**Crystals of four elements: screening by electronic permittivity**

Among 13 crystals of four elements, one is sought whose electronic permittivity equals 5.710 to within 0.100. Candidates are calculated in turn with r2SCAN, using the unnamed plane-wave code. The table below gives, for each candidate, the minimum direct gap obtained in earlier calculations.

```
candidate	minimum direct gap (eV)
Mg2AlAgS4 (I-42m)	3.2
K2Au2GeSe4 (Fddd)	1.7
YAlGaN3 (P3m1)	1.9
Ca2AuBrO2 (R-3m)	3.3
BaCaHf2O6 (Amm2)	4.6
SiBPN4 (R3)	5.2
Si2GeSnO8 (P1)	3.9
BaZr2PbO6 (Pmm2)	4.1
Sc3AlIn2N6 (P31m)	2.3
Zn4SiSnO8 (F-43m)	2.1
BeCd2Se2S (I-4m2)	1.7
LiPbBO4 (I-4)	2.2
Ag5PS4Cl2 (Amm2)	2.1
```

The selection is guided by a trend found earlier for crystals of four elements: those with a larger minimum direct gap tend to have a lower electronic permittivity. The first calculation concerns Zn4SiSnO8, and the result is 4.087. A smaller minimum direct gap is called for, as the last value was too low. For K2Au2GeSe4, with a minimum direct gap of 1.7 eV, the calculation gives 5.644. Since this result is within the tolerance, the crystal in question is the one looked for.